Problem: find the strain along [11-20] under uniaxial stress for which the minimum direct gap of GaP (wurtzite) equals 2.720 eV within a tolerance of 0.009 eV. Calculations use PBE0@PBE in GPAW. Structural relaxation was carried out separately, with PBE, prior to these calculations. Consider only -1.2, 0, +1.2 and +2.4 %, since runs at any other setting are not possible here.

The first run, at 0 %, gives 2.695 eV.

The value is below the target, and a single point gives no direction. We therefore try +1.2 %, which gives 2.563 eV.

Since the step increased the distance to the target, the next setting is -1.2 %, on the opposite side. It yields 2.718 eV.

The value is accepted. In total, three runs were made.